For NaNbO3 (R-3), the biaxial strain in the (0001) plane is sought at which the mean nearest-neighbour distance equals 1.9968 Å within 0.0010 Å. All runs use vdW-DF2 in VASP 6.6.1. The data cover the settings -2, -1, 0, +1 and +2 % and no others.

The search begins at 0 %, with a result of 2.0102 Å. At this point the value is too high. From physics, stretching a crystal usually moves its atoms apart, so -2 % comes next, with a result of 1.9963 Å.

The search is complete after two runs, since the result lies within the tolerance. For exactly 1.9968 Å, interpolating between runs gives a setting of about -1.93 %.